InP (zinc blende): volume per atom against biaxial strain in the (001) plane

At which biaxial strain in the (001) plane does the volume per atom of InP (zinc blende) reach 26.868 Å³, to within 0.040 Å³? Calculations with GFN1-xTB in tblite answer this. Runs are possible only at -2, -1, 0, +1 and +2 %.

The first run, at 0 %, gives 26.662 Å³.

The value so far is too low. Since stretching a crystal usually gives it more volume, the next setting is +1 %, on the side this points to. It gives 26.863 Å³. The result is within the tolerance. The search is complete after two runs.